# Protocol: finding a chosen defect formation energy within a set of oxygen vacancies

Target: a defect formation energy of 6.6 eV, within 0.1 eV, among 13 oxygen vacancies. Method: PBEsol in VASP 6.6.1, one candidate per run.

The following values of maximum shift of a host atom come from earlier calculations on the candidates.

```
candidate	crystal structure	defect	max. shift of a host atom (Å)
YAlO3	Imma	O vacancy (5-fold site), cell of 39 atoms	0.0
Zr3HfO8	P-42m	O vacancy (next to 1 Hf and 1 Zr), cell of 23 atoms	0.1
ZrHf3O8	I-42m	O vacancy (4-fold site), cell of 23 atoms	0.1
Ba2CaWO6	I4/m	O vacancy (6-fold site), cell of 29 atoms	0.1
SiGeSnO6	P1	O vacancy (site 5 of 6), cell of 26 atoms	0.4
MgZnSnO4	Imma	O vacancy (next to 1 Mg, 2 Sn and 1 Zn), cell of 27 atoms	0.2
Zn5CdO6	R3	O vacancy (site 3 of 4), cell of 23 atoms	0.3
TiGeO4	I4_1/a	O vacancy, cell of 23 atoms	0.4
LiScO2	I4_1/amd	O vacancy, cell of 31 atoms	0.1
Zn2Al3GaO8	R-3m	O vacancy (next to 2 Al, 1 Ga and 1 Zn), cell of 27 atoms	0.4
ZrHfNb2O8	Pmm2	O vacancy (site 4 of 6), cell of 23 atoms	0.6
HfTi2WO8	Cmm2	O vacancy (site 3 of 4), cell of 23 atoms	0.3
HfSiO4	I4_1/amd	O vacancy, cell of 35 atoms	0.2
```

In earlier results for oxygen vacancies, those with a larger maximum shift of a host atom mostly had a lower defect formation energy. This trend is used to decide which candidate to try next.

The first run is for the O vacancy in Zn5CdO6 and gives 4.0 eV.

Since the value is too low, the next crystal should have a smaller maximum shift of a host atom. The choice is the O vacancy in YAlO3, at 0.0 Å, and it yields 6.6 eV.

The deviation is within the tolerance. The crystal sought has therefore been found after two runs.